The question is which share of Li replaced by Na brings the formation energy of LiNbO3 (C2/c) to −2.5082 eV/atom, with a tolerance of 0.0040 eV/atom. It is answered with PBEsol calculations in the unnamed code. Only the following settings can be computed: 0, 25, 50, 75 and 100 %.

The first run, at 75 %, gives −2.5306 eV/atom. Since the result is too low and the direction of change is unknown from one point, a run at 50 % is added. It yields −2.5573 eV/atom. Fitting a straight line to the last two results puts the target near 96 %. The run is made at 100 %, the nearest available setting, giving −2.5061 eV/atom. With this result the target of −2.5082 eV/atom is met within the tolerance, after three runs in total.